# Search among crystals of four elements for a given bulk modulus

Which of 10 crystals of four elements has a bulk modulus of 94 GPa, within 7 GPa? Candidates are calculated one after another with PBEsol, run in the unnamed plane-wave code. Known volume per atom of the candidates, from previous calculations:

\begin{tabular}{lr}
\hline
candidate & volume per atom (Å³) \\
\hline
ZrTiSi3Ge (C2) & 15.461 \\
Lu2VAsO8 (I-4m2) & 12.591 \\
NbMo2CN2 (P-6m2) & 10.211 \\
Li2HgSiSe4 (Aem2) & 23.907 \\
NaLuRhSb (F-43m) & 18.565 \\
ZnAlNO (Pca2\_1) & 11.019 \\
Ba2ZrPdO6 (Fm-3m) & 13.449 \\
AlGaBP3 (P3m1) & 17.295 \\
NbMoSiC (P-6m2) & 13.092 \\
AlGa3Sb3P (R3m) & 26.355 \\
\hline
\end{tabular}

The choice was guided by earlier results for crystals of four elements: where the volume per atom is larger, the bulk modulus is mostly lower.

NbMo2CN2 is calculated first. Its bulk modulus comes out as 366 GPa. The result is too high, so a crystal with a larger volume per atom is taken next: AlGa3Sb3P, with 26.355 Å³. It gives 58 GPa. A straight line through the last two points meets the target at a volume per atom of about 24.468 Å³. Li2HgSiSe4 is taken as nearest, at 23.907 Å³, and gives 34 GPa. The result for Li2HgSiSe4 moved away from the target, against the rule of thumb. So the volume per atom is not all that counts. The search continues. To bring the result up, NaLuRhSb is calculated next, with a smaller volume per atom of 18.565 Å³. It gives 97 GPa. This crystal is the one sought, and the search ends.